Among 11 crystals that contain silver, one was sought whose minimum optical phonon frequency came to 56.9 cm⁻¹, to within 3.0 cm⁻¹. The candidates were calculated one by one with PET-OMat-S, using UPET.

Values of the bulk modulus, known for each candidate from earlier work, are given in the table below.

| candidate | structure | bulk modulus (GPa) |
|---|---|---|
| Ni2AgAu | C2/m | 145 |
| Ag5Au4 | I4/mmm | 108 |
| BaAlAg2 | R-3m | 40 |
| CuAgSn2 | P-3m1 | 59 |
| HfAg2WO6 | C2 | 59 |
| Al2Cu3Ag3 | Pmm2 | 109 |
| ZnAg2SiSe4 | I-4 | 51 |
| Cu2Ag3PdSn2 | Pm | 93 |
| AgPd3Sn | R3m | 100 |
| AlAgRhRu | F-43m | 175 |
| CoCuAgPt | Pmmm | 144 |

Earlier results for crystals that contain silver had shown that those with a higher bulk modulus mostly had a higher minimum optical phonon frequency, and this guided the choice. The search began with CuAgSn2, which gave 77.5 cm⁻¹. Since the result was too high, the search moved to BaAlAg2, a crystal with a lower bulk modulus of 40 GPa. Its value was 55.2 cm⁻¹. This result met the target of 56.9 cm⁻¹ within the tolerance, so the crystal sought had been identified after two runs.